The task is to find, among 13 crystals that contain calcium, one with a mean nearest-neighbour distance of 2.500 Å within 0.040 Å. The mean nearest-neighbour distance is calculated with LDA in CP2K 2026.2, candidate by candidate.

The candidates and their known mean atomic masses are listed below.

| candidate | structure | mean atomic mass (u) |
|---|---|---|
| Ca3AsI3 | Pm-3m | 82.3 |
| Ca3Mg3N4 | C2 | 24.9 |
| CaZn2As2 | P-3m1 | 64.1 |
| CaMnSn | P4/nmm | 71.2 |
| Ca3AsCl3 | Pm-3m | 43.1 |
| Ca2SiGeSn2O10 | C2 | 36.1 |
| CaMgSn2O6 | R3 | 39.8 |
| Ca3AsBr3 | Pm-3m | 62.1 |
| CaZn2P2 | P-3m1 | 46.6 |
| Ca3PN | Pm-3m | 33.0 |
| Ca3AsF3 | Pm-3m | 36.0 |
| Ca2PI | R-3m | 59.5 |
| CaAgAs | P-62m | 74.3 |

For crystals that contain calcium, earlier results link a higher mean atomic mass mostly to a larger mean nearest-neighbour distance. The next candidate is chosen accordingly. We start with Ca2SiGeSn2O10. Its mean nearest-neighbour distance comes out as 1.815 Å. The result is below the target, so the next candidate has a higher mean atomic mass. CaMnSn, at 71.2 u, gives 2.862 Å. A linear estimate from the last two results places the target near a mean atomic mass of 59.1 u. The closest remaining candidate is Ca2PI, at 59.5 u, which gives 2.927 Å. The result for Ca2PI runs against the rule of thumb, showing that mean atomic mass is not the only factor. We continue. Since the value is too high, we pick CaMgSn2O6, whose mean atomic mass is lower at 39.8 u. The result is 2.050 Å. Linear estimate from the last two results: mean atomic mass about 49.9 u. Nearest remaining: CaZn2P2, with 46.6 u, giving 2.484 Å. This is the crystal that was looked for, and the search ends.